Target: a density of states near the Fermi level of 0.234 states/eV per atom, within 0.010 states/eV per atom. The candidates are 9 crystals of space group I4/mmm. Their density of states near the Fermi level is calculated one by one with mBEEF in VASP 6.6.1. The table below shows the volume per atom for each candidate. These values come from earlier calculations.

```json
[
  {"candidate": "TaAl3", "volume per atom (Å³)": 15.39},
  {"candidate": "TiAl3", "volume per atom (Å³)": 15.56},
  {"candidate": "Ti2RuMo2", "volume per atom (Å³)": 14.98},
  {"candidate": "Ti3MoC4", "volume per atom (Å³)": 10.01},
  {"candidate": "Ta3Nb2", "volume per atom (Å³)": 17.38},
  {"candidate": "La2CuO4", "volume per atom (Å³)": 14.38},
  {"candidate": "WSi2", "volume per atom (Å³)": 13.15},
  {"candidate": "InAu2", "volume per atom (Å³)": 18.85},
  {"candidate": "AlAu2", "volume per atom (Å³)": 15.87}
]
```

Among crystals of space group I4/mmm, a larger volume per atom mostly goes with a higher density of states near the Fermi level. Earlier results show this. The choice of candidate follows from it.

First candidate: TaAl3. The calculation gives 0.153 states/eV per atom. This lies below the target. The search moves to a larger volume per atom. The candidate is AlAu2 (15.87 Å³), and it gives 0.228 states/eV per atom. That is the crystal looked for. No further candidates are needed.